# Reaching a set lattice parameter a in AlRu (CsCl type) by varying the pressure

I looked for the pressure at which the lattice parameter a of AlRu (CsCl type) hits 2.9514 Å (tolerance 0.0030 Å), using PET-MAD-S 1.6 in UPET 0.3.1. Runs are only available at 0, 3, 6 and 12 GPa.

A first run at 12 GPa gives 2.9293 Å. Since pressure usually shortens the lattice parameters and the value so far is too low, 6 GPa is the next setting to try. It gives 2.9529 Å. That meets the target of 2.9514 Å within the tolerance, so no further runs are needed.